### Which of the crystals of space group P4/mmm has the wanted basal-plane phonon-limited resistivity at 300 K

The search covers 9 crystals of space group P4/mmm. Goal: a basal-plane phonon-limited resistivity at 300 K of 20 μΩ cm, within 1 μΩ cm. Each candidate is run separately with r2SCAN in the unnamed code. Known from earlier calculations, the Fermi velocity values of the candidates are as follows.

| candidate | mean Fermi velocity (×10⁵ m/s) |
|---|---|
| CoW | 6.0 |
| NbVMo2 | 6.8 |
| AlCuPt2 | 6.6 |
| Ti2CN | 6.3 |
| TiRu2Ge | 3.6 |
| CdPt | 10.7 |
| TaW2Mo | 8.1 |
| Al2NiRu | 5.5 |
| InNiCu2 | 6.3 |

The choice rests on earlier results for crystals of space group P4/mmm. There, the basal-plane phonon-limited resistivity at 300 K is mostly lower where the Fermi velocity is higher.

1. To begin, CoW was calculated. It gives 7 μΩ cm.
2. To bring the value up, the next candidate has a lower Fermi velocity: TiRu2Ge (3.6 ×10⁵ m/s). It returns 20 μΩ cm.

That matches 20 μΩ cm within the tolerance, so this is the crystal.